The aim is to identify, among 13 films with (11-20) faces, one with an ionisation energy of 4.49 eV within 0.06 eV, and to this end the candidates are calculated one at a time with LDA in GPAW. The calculations start from crystal structures that had already been relaxed with r2SCAN. Earlier calculations have already provided the band gap for every candidate, and these values are collected below.

| candidate | crystal structure | film | band gap (eV) |
|---|---|---|---|
| Si2Ge(11-20) | P3m1 | 3.9 Å, H-capped | 2.156 |
| GaAlN2(11-20) | P3m1 | 4.7 Å | 1.570 |
| Si(11-20) | R-3 | 16.4 Å, H-capped | 0.263 |
| GeSnSeS(11-20) | R3m | 6.0 Å | 0.813 |
| PbTe(11-20) | NiAs type | 13.5 Å | 0.511 |
| MgPbTeSe(11-20) | R3m | 4.3 Å | 1.811 |
| AlGaSbAs(11-20) | R3m | 8.3 Å | 0.889 |
| BaSrO2(11-20) | P-6m2 | 9.1 Å | 1.024 |
| AlP(11-20) | wurtzite | 9.7 Å | 1.881 |
| Ca3SeS2(11-20) | P-6m2 | 4.0 Å | 2.660 |
| SrAlSnH(11-20) | P3m1 | 8.9 Å | 0.401 |
| Al3BiSbAs(11-20) | P3m1 | 8.6 Å | 0.778 |
| Ga2InSbAs2(11-20) | P3m1 | 4.3 Å | 1.334 |

The choice of candidates is guided by earlier results for films with (11-20) faces, in which the ionisation energy is mostly higher where the band gap is larger.

1. The search begins with Al3BiSbAs(11-20), whose ionisation energy comes out as 4.84 eV.
2. The result lies above the target, so the next candidate should have a smaller band gap. This is PbTe(11-20), whose band gap is 0.511 eV, and it yields 4.51 eV.

This crystal is therefore the one that was sought, and the search ends here.